GaIn4Bi5 (R3m): reaching a set volume per atom by adjusting biaxial strain in the (0001) plane

The question for GaIn4Bi5 (R3m) is at which biaxial strain in the (0001) plane its volume per atom reaches 38.42 Å³, within 0.05 Å³. I am answering it with PBE+D3(BJ) calculations in CP2K. I can only run calculations at the following settings: 0, +0.75, +1.5 and +2.25 %.

At 0 % I get 37.70 Å³.

The value so far was too low. Since stretching a crystal usually gives it more volume, I moved to +1.5 %, on the side this points to, and obtained 38.39 Å³. That is close enough to the target of 38.42 Å³, and the search ends here.